Here we have 9 crystals with the wurtzite structure. We want one whose formation energy is -0.398 eV/atom, give or take 0.050 eV/atom. The runs use PBE+D3 in CP2K, one candidate at a time.

Earlier calculations give the volume per atom of each candidate. The table below lists them.

```
candidate  volume per atom (Å³)
ZnO                       12.31
CdTe                      35.35
InAs                      29.15
LuS                       25.57
GeSn                      30.00
GaN                       11.72
InP                       26.11
BP                        11.56
HgTe                      35.77
```

The volume per atom helps us here. In earlier results for crystals with the wurtzite structure, crystals with a larger volume per atom mostly also had a higher formation energy.

First we calculate GaN. Its formation energy is -0.572 eV/atom. This lies below the target. So we move to a larger volume per atom. LuS has 25.57 Å³ and gives -1.487 eV/atom. This goes against our guide. The result for LuS is further from the target. Clearly the volume per atom does not decide everything. The search goes on. To bring the value up, the next candidate has a larger volume per atom: HgTe (35.77 Å³). It returns -0.086 eV/atom. The straight line through the last two results reaches the target at a volume per atom of about 33.50 Å³, and CdTe (35.35 Å³) is closest among those left. It gives -0.417 eV/atom. This is the crystal we want. It took four runs to find it.